Which biaxial strain in the (100) plane brings BiVO4 (I4_1/amd) to the wanted band gap

At which biaxial strain in the (100) plane does BiVO4 (I4_1/amd) reach a band gap of 2.697 eV, within 0.006 eV? I worked this out with PBEsol calculations in SIESTA. All structures had been relaxed beforehand with HSE06. Runs are possible at -1.6, -0.8, 0, +0.8 and +1.6 % and at no setting in between.

I started at +0.8 %, which gave 2.721 eV. Too high, but with only one run I couldn't tell which way to move. A second run at -0.8 % gave 2.666 eV.

A linear estimate from the last two runs gives about +0.10 %. Running at 0 %, the nearest setting available, gave 2.696 eV. Since that falls inside the tolerance, no further runs were needed. In total it took three runs.

All of the runs above are collected here in the order I ran them.

```
strain (%)	band gap (eV)
0.8	2.721
-0.8	2.666
0	2.696
```